Search for the biaxial strain in the (001) plane that gives NaMgSb (P4/nmm) a target maximum zone-centre phonon frequency without LO shift

At which biaxial strain in the (001) plane does the maximum zone-centre phonon frequency without LO shift of NaMgSb (P4/nmm) come to 230.41 cm⁻¹, within 0.50 cm⁻¹? Calculations with SevenNet-l3i5, run in SevenNet, are used to answer this. Only the settings -3.6, -2.4, -1.2 and 0 % can be used for runs.

First, 0 % is tried, giving 221.35 cm⁻¹. The result from the first run, made at one end of the settings, is too low. The search is thus confined to one side, and −2.4 % follows. The value obtained is 227.59 cm⁻¹. The last two runs, joined by a straight line, point to about −3.5 %. At −3.6 %, the nearest available, 230.50 cm⁻¹ is obtained. This is within the tolerance of the target, and the search ends.